## How the pressure was adjusted to set the density of NiIr11 (P-6m2)

The task was to find the pressure that brought the density of NiIr11 (P-6m2) to 21.93 g/cm³, within 0.02 g/cm³. Each run was a PET-OMAD-S calculation done in UPET. We restricted ourselves to 0, 2, 4 and 6 GPa, because no calculations could be carried out at any other setting.

Our first run was at 0 GPa. It gave 21.81 g/cm³. We were too low at this stage. Since pressure raises the density, we moved to 4 GPa, on the side that should correct this. That run gave 22.04 g/cm³. A straight line through the last two runs reached the target at about 2.1 GPa. The nearest setting available was 2 GPa, which gave 21.92 g/cm³. This met the target of 21.93 g/cm³ within the tolerance, so we stopped.